This section searches for the biaxial strain in the (010) plane at which TiW (Cmmm) has a minimum optical phonon frequency of 121.73 cm⁻¹, within 0.60 cm⁻¹. The runs use PET-OMAD-S in UPET. Results are available for 0, +1, +2 and +3 %, and nowhere in between.

First, at 0 %: 131.72 cm⁻¹. With the first run at an extreme setting and a result above the target, there is no room to go further out. The search continues with +2 % and obtains 122.08 cm⁻¹. With the target of 121.73 cm⁻¹ met within the tolerance, the search ends.